We look for the biaxial strain in the (0001) plane that brings the minimum direct gap of BN (P6_3/mmc) to 5.37 eV, to within 0.03 eV, with G0W0@PBEsol calculations run in VASP 6.6.1. The calculations use structures relaxed previously with rev-vdW-DF2. No setting other than -2.4, -1.2, 0, +1.2 and +2.4 % can be run.

At 0 %, the first result is 5.12 eV. The value is too low, and with only one run the direction is open, so a second run is made at +1.2 %. Result: 4.99 eV. A linear estimate based on the last two runs gives about -2.3 %. The closest setting available is -2.4 %, with 5.37 eV. That meets the target 5.37 eV within the tolerance. Search complete after three runs.